The goal is a volume per atom of 10.374 Å³ for TaNbN2 (P-6m2), within 0.010 Å³, by adjusting the biaxial strain in the (0001) plane. The runs below were done with PET-OMAD-S in UPET 0.3.1. Of all the settings one might want, only -1.5, -1, -0.5 and 0 % can actually be computed.

Starting at 0 %, the calculation gives 10.440 Å³. The value so far is too high. Since stretching a crystal usually gives it more volume, the next setting to try is -0.5 %, which gives 10.372 Å³. This result is close enough to 10.374 Å³, and the search ends after two runs. For reference, interpolation between the runs puts exactly 10.374 Å³ at about -0.485 %.